### Setting the lattice parameter c of Ti3V2N5 (R-3m) through the pressure

The lattice parameter c of Ti3V2N5 (R-3m) is to be brought to 35.649 Å, within 0.040 Å. The required pressure is found by runs with PET-MAD-S 1.6, done in UPET. No settings other than 0, 5, 10, 15 and 20 GPa can be used for the runs.

At 0 GPa, a first value of 35.776 Å is obtained. The present value is too high. The side to search is set by a known relation: pressure usually shortens the lattice parameters. Accordingly 10 GPa is used. It yields 35.372 Å. From a linear estimate, the target is expected near 3.1 GPa. So 5 GPa is used, as the closest setting. The result is 35.566 Å. The target of 35.649 Å is bracketed by 0 GPa and 5 GPa. These settings are neighbours, so nothing lies between them. Neither result is within the tolerance. 5 GPa gives the closest value, 35.566 Å. The estimate from a straight line between the two is about 3.0 GPa.